At which share of W replaced by Mo does the band gap of W2SeS3 (single layer) come to 2.1 eV, within 0.1 eV? Calculations with GFN1-xTB in tblite answer this. Calculations can be run only at the following settings: 0, 25, 50, 75 and 100 %.

We start at 50 %, which gives 1.7 eV. The result is too low. To see which way to move, a second run is made at 100 %, giving 1.3 eV. Since the last step made things worse, the next run is at 25 %, on the opposite side. The result is 1.9 eV. The last step went the right way but not far enough, so the next run is at 0 %, further on. It gives 2.1 eV. This is within the tolerance, so the search ends here after four runs.